### Finding the pressure at which W3MoSi8 (C2/m) reaches a target density

The density of W3MoSi8 (C2/m) should come to 9.10 g/cm³, within 0.02 g/cm³. Calculations in GPAW with PBEsol show at which pressure this happens. Runs are possible only at 0, 2, 4 and 8 GPa.

Starting at 4 GPa, the calculation returns 9.17 g/cm³. The current result is too high. It is known that pressure raises the density. This points to 0 GPa, which gives 9.01 g/cm³. A straight line through the last two results puts the target at roughly 2.2 GPa. At 2 GPa, the nearest setting available, the value is 9.09 g/cm³. This lies within the tolerance, so the search ends after three runs.